Locating a crystal with a set electron affinity among films with (11-20) faces

Which of 11 films with (11-20) faces has an electron affinity of 2.464 eV, within 0.050 eV? The electron affinity is calculated with HSE06@PBE in GPAW, one candidate at a time. Structures were relaxed beforehand with r2SCAN. For each candidate, the band gap from earlier calculations is:

| candidate | crystal structure | film | band gap (eV) |
|---|---|---|---|
| AlGaSbAs(11-20) | P3m1 | 4.2 Å | 2.24 |
| MgZnO2(11-20) | P3m1 | 8.2 Å | 3.90 |
| MgHg2S3(11-20) | P3m1 | 6.2 Å | 2.34 |
| AlGa2Sb3(11-20) | P3m1 | 4.4 Å | 1.70 |
| ZnCdTeSe(11-20) | R3m | 6.5 Å | 2.31 |
| MgZnTe2(11-20) | R3m | 6.6 Å | 2.67 |
| SiSn(11-20) | wurtzite | 4.2 Å, H-capped | 3.34 |
| CsGeCl3(11-20) | R3m | 11.6 Å | 3.63 |
| Zn3SeS2(11-20) | P3m1 | 7.7 Å | 3.35 |
| CdZnS2(11-20) | R3m | 11.8 Å | 2.81 |
| GaAlN2(11-20) | P3m1 | 7.9 Å | 3.38 |

The choice is guided by earlier results for films with (11-20) faces: a larger band gap usually comes with a smaller electron affinity.

AlGa2Sb3(11-20) is calculated first and gives 3.535 eV. This is too high, so the next candidate has a larger band gap: SiSn(11-20), with 3.34 eV. It gives 2.454 eV. SiSn(11-20) gives 2.454 eV, which meets the target. The search took two runs.